At what pressure does BAs (zinc blende) reach a bulk modulus of 188 GPa, to within 2 GPa? To find out, we run PBEsol calculations in Quantum ESPRESSO 7.5 at several settings. You can choose from 0, 3, 6, 9 and 12 GPa. Other settings cannot be run.

At 0 GPa, the first calculation comes out at 141 GPa.

With the first run at the end of the range already too low, every remaining candidate lies on one side. The workflow picks 6 GPa and obtains 165 GPa.

A linear estimate from the last two runs suggests 11.8 GPa. The nearest setting on offer is 12 GPa, and it gives 188 GPa.

That is close enough to 188 GPa, and the search ends after three runs.